The search covers 16 films that contain cadmium. Target: an ionisation energy of 4.741 eV, within 0.080 eV. Each run is one PBE calculation in Quantum ESPRESSO for one candidate.

We already know the band gap of every candidate from earlier calculations. Here they are.

```
candidate,crystal structure,film,band gap (eV)
LiCdAs(110),half-Heusler,6.7 Å,0.53
ZnCd2Te3(11-20),P3m1,9.2 Å,1.45
Zn4CdTeS4(11-20),R3m,6.0 Å,1.90
CdPb2As2(100),Cmc2_1,6.7 Å,0.21
CdPb3S4(11-20),R-3m,10.4 Å,0.76
CdTe(10-10),wurtzite,4.0 Å,1.69
ZnCdHgS3(010),Cm,4.1 Å,1.87
Y2ZrCdO6(001),P2_1/c,5.8 Å,2.24
BaCdSbF(100),P4/nmm,7.0 Å,0.47
CdSiO3(100),C2/m,20.2 Å,2.05
Zn4CdTe5(100),I-4m2,6.6 Å,1.58
HfAl2CdO6(11-20),P-3m1,6.8 Å,2.18
Cd2Si2SbAs3(11-20),–,"8 Å, Sb at the surface",0.26
Zn4CdSeS4(11-20),R3m,7.9 Å,2.02
CdS(11-20),wurtzite,4.2 Å,2.31
SrCd2P2(0001),P-3m1,7.3 Å,0.69
```

Earlier results for films that contain cadmium give a useful rule. A larger band gap mostly comes with a higher ionisation energy. So the band gap guides the choice.

First candidate: ZnCdHgS3(010). Result: 5.899 eV. Since the result is too high, we choose a crystal with a smaller band gap. This is CdPb3S4(11-20), at 0.76 eV. Its result is 4.758 eV. This crystal meets the target of 4.741 eV. The search ends after two runs.